At which biaxial strain in the (110) plane does the in-plane stress of La3In (Cu3Au type) come to 1.39 GPa, within 0.10 GPa? This question is addressed by PBE calculations performed with the unnamed plane-wave code. The settings considered here are limited to -2, -1, +1 and +2 %.

At -2 %, the first run returns -1.51 GPa.

The result to date is too low. It is established that more stretching needs more tensile stress, so the search continues with +1 %, for which a value of 0.68 GPa is obtained.

A linear estimate from the two latest runs gives approximately +2.0 %. Running at the nearest available setting, +2 %, yields 1.32 GPa.

The result agrees with 1.39 GPa to within the tolerance, so the search ends here, after three runs in total.